# Target transverse strain for InNi2Sb (Pmma): a search over strain along [001] under uniaxial stress

The aim is to find the strain along [001] under uniaxial stress at which InNi2Sb (Pmma) has a transverse strain of 0.69 %, to within 0.07 %. I use PBE in VASP. Available settings: -2, -1, +1 and +2 %. Calculations at other settings are not possible.

At +2 %, the result is -0.64 %.

My current result is too low, and a crystal that is stretched in one direction usually shrinks across it. I therefore chose +1 % and obtained -0.32 %.

A straight line through the last two runs reaches the target at about -2.2 %. The nearest available setting is -2 %, which gives 0.71 %.

This meets the target within the tolerance, which ends the search after three runs.